Search of crystals of four elements for a target minimum direct gap

Objective: identify which of 15 crystals of four elements has a minimum direct gap of 2.80 eV, within 0.10 eV. The minimum direct gap is calculated with PBE in VASP 6.6.1, one candidate at a time.

Candidate formation energies from earlier calculations are tabulated below.

| candidate | structure | formation energy (eV/atom) |
|---|---|---|
| VBi2SbO8 | I-4 | -1.620 |
| Ba3Ta2CdO9 | P-3m1 | -2.763 |
| LaScAl2O6 | P3m1 | -2.765 |
| MgPb2TeSe2 | Immm | -0.659 |
| Ge2Sb2Te3S2 | Cm | -0.077 |
| Ba2SrTi3O9 | Pm | -3.117 |
| Li2VCo3O8 | R-3m | -1.636 |
| Na3NbH6O7 | R3 | -1.609 |
| LaCr2BO6 | R32 | -2.131 |
| AlGa2P2N | Imm2 | -0.424 |
| CaZrAl2O6 | R32 | -3.062 |
| CsRbCd2F6 | Fm-3m | -2.445 |
| Ba2LaSbO6 | R-3 | -2.620 |
| TaAlPb2O6 | P4/mmm | -2.210 |
| BeIn2P2S | P-6m2 | -0.020 |

For crystals of four elements, earlier results show that those with a higher formation energy mostly have a smaller minimum direct gap. The next candidate is chosen on this basis.

1. The search starts with MgPb2TeSe2, which gives 1.27 eV.
2. Since the value falls short of the target, Li2VCo3O8 is chosen next for its lower formation energy of -1.636 eV/atom. Result: 0.26 eV.
3. Contrary to expectation, the result for Li2VCo3O8 moved away from the target. This shows that the formation energy does not account for everything. The search continues from here. Since the value falls short of the target, Ba2SrTi3O9 is chosen next for its lower formation energy of -3.117 eV/atom. Result: 2.78 eV.

The target of 2.80 eV is met by this crystal, and the search stops here.